Which of the crystals that contain nitrogen has the wanted longitudinal speed of sound

We look for a crystal among 12 crystals that contain nitrogen with a longitudinal speed of sound of 5.6 km/s. A result within 0.1 km/s counts. Each candidate is calculated on its own with PBEsol in the unnamed code.

Below is the volume per atom of each candidate. These numbers are from earlier calculations.

| candidate | volume per atom (Å³) |
|---|---|
| TaSN (P4/nmm) | 12.57 |
| ZrTiNb2N4 (P4mm) | 10.58 |
| Sc4GaN5 (Immm) | 10.84 |
| TaV2N3 (P-6m2) | 9.18 |
| Sr2SiGeN4 (I-4) | 13.56 |
| Hf2NbC2N (P3m1) | 11.60 |
| HfRuN (P3m1) | 13.13 |
| Hf4CN3 (I4/mmm) | 11.62 |
| AlGa2N3 (Imm2) | 11.07 |
| Al2InN3 (P-3m1) | 9.70 |
| TaAlN2 (P3m1) | 11.78 |
| ZrTaNb2N4 (P4mm) | 10.80 |

The choice was guided by earlier results for crystals that contain nitrogen. In that group, those with a larger volume per atom mostly have a lower longitudinal speed of sound. The first candidate is ZrTiNb2N4. Its longitudinal speed of sound comes out as 8.4 km/s. Since the result is too high, we look for a larger volume per atom. HfRuN has 13.13 Å³. Its result is 5.0 km/s. The last two results give a linear estimate of about 12.68 Å³ for the volume per atom. Among those left, TaSN is nearest, at 12.57 Å³. It gives 5.7 km/s. The value is close enough to 5.6 km/s. This crystal is the answer.